Finding the biaxial strain in the (010) plane that gives BC2N (P222_1) a desired volume per atom

To find out which biaxial strain in the (010) plane gives BC2N (P222_1) a volume per atom of 5.70 Å³, within 0.01 Å³, we carry out a series of PET-MAD-S 1.6 calculations in UPET. Calculations are available only at the following settings: -2.4, -1.6, -0.8 and 0 %.

The first run, at 0 %, gives 5.86 Å³. With the result too high, we can rely on a simple physical fact: stretching a crystal usually gives it more volume. The setting that this suggests next is -1.6 %, and it gives 5.70 Å³. With that, the target is met within the tolerance, and the search ends.